# Selection of a crystal with a specified substitution energy from iodine-doped crystals

The aim was to identify, among 11 iodine-doped crystals, a crystal whose substitution energy equals 2.132 eV to within 0.060 eV. Calculations at the PBE level were run with the unnamed plane-wave code for one candidate at a time.

The distance to the site's neighbours of each candidate is known from earlier calculations and is listed below.

| candidate | crystal structure | defect | mean distance to neighbours (Å) |
|---|---|---|---|
| Zn4Cd2Te3S3 | Cm | I-doped, cell of 36 atoms | 2.9110 |
| NaLaSeO | R3m | I-doped, cell of 52 atoms | 3.3359 |
| Zn3SeS2 | P3m1 | I-doped, cell of 48 atoms | 2.7944 |
| Cs2BrCl | R-3m | I-doped, cell of 28 atoms | 3.7977 |
| TaNbW2S8 | – | I-doped, sheet, cell of 36 atoms | 2.8397 |
| Sn4TeSe2S5 | Cm | I-doped, cell of 24 atoms | 3.1180 |
| HgS | P3_221 | I-doped, cell of 24 atoms | 2.8823 |
| Ag2S | Cmcm | I-doped, cell of 24 atoms | 2.9989 |
| CdPbTe2 | R-3m | I-doped, cell of 28 atoms | 3.3664 |
| Te | P3_221 | I-doped, cell of 27 atoms | 3.3285 |
| Cd3Hg2Se2S3 | R3m | I-doped, cell of 40 atoms | 3.0129 |

The selection is guided by earlier results for iodine-doped crystals, in which a larger distance to the site's neighbours mostly went with a lower substitution energy.

For I-doped NaLaSeO, calculated first, the result was 1.397 eV.

The value falls short of the target. Accordingly, I-doped Ag2S, whose distance to the site's neighbours is smaller at 2.9989 Å, was calculated next and yielded 1.038 eV.

Against expectation, the value for I-doped Ag2S lies further from the target. Evidently the distance to the site's neighbours does not determine the outcome alone. The search was continued. A result below the target was obtained, so I-doped TaNbW2S8 was selected, having a smaller distance to the site's neighbours of 2.8397 Å. The calculation gave 0.616 eV.

The result for I-doped TaNbW2S8 moved away from the target, contrary to the rule of thumb. The distance to the site's neighbours is therefore not the only factor, and the search was continued. Since the last result was too low, a candidate with a smaller distance to the site's neighbours was taken. For I-doped Zn3SeS2 (2.7944 Å), 2.101 eV was obtained.

This crystal meets the tolerance and is recorded as the result of the search, which required four runs.